### Crystals of space group Cmcm that contain tellurium with a chosen band gap

The task is to find, among 8 crystals of space group Cmcm that contain tellurium, one with a band gap of 0.5 eV, within 0.1 eV. Candidates are calculated one by one with r2SCAN in VASP. Each candidate has a known volume per atom from earlier work. The values are these:

<table>
<tr><th>candidate</th><th>volume per atom (Å³)</th></tr>
<tr><td>CaTeO4</td><td>15.29</td></tr>
<tr><td>K2TeOF4</td><td>17.32</td></tr>
<tr><td>CsLuCdTe3</td><td>37.63</td></tr>
<tr><td>GaIn3Te4</td><td>32.82</td></tr>
<tr><td>CaTe4S</td><td>36.90</td></tr>
<tr><td>Li2TeO4</td><td>11.84</td></tr>
<tr><td>AlIn3Te4</td><td>33.20</td></tr>
<tr><td>Ag2Te</td><td>26.72</td></tr>
</table>

Earlier data on crystals of space group Cmcm that contain tellurium help here. Those with a larger volume per atom tend to have a smaller band gap. So the volume per atom points to the next candidate.

Start with GaIn3Te4. Result: 0.3 eV. The value falls short. The choice moves to a smaller volume per atom: Ag2Te, at 26.72 Å³. It gives 0.5 eV. Ag2Te gives 0.5 eV. This meets the target of 0.5 eV. The search took two runs.